This entry records a search for the biaxial strain in the (001) plane at which Li4Nb4SO7 (Cm) attains a band gap of 2.088 eV to within 0.006 eV, using HSE06 in VASP. All structures were first relaxed with r2SCAN, and the properties were then calculated on those geometries. For this question the available runs cover 0, +0.75, +1.5 and +2.25 % only.

Starting at 0 %, the calculation gives 2.155 eV. Too high at the extreme setting, so the next run moves inward. At +1.5 % the result is 2.088 eV. This result lies within the tolerance, and the search ends.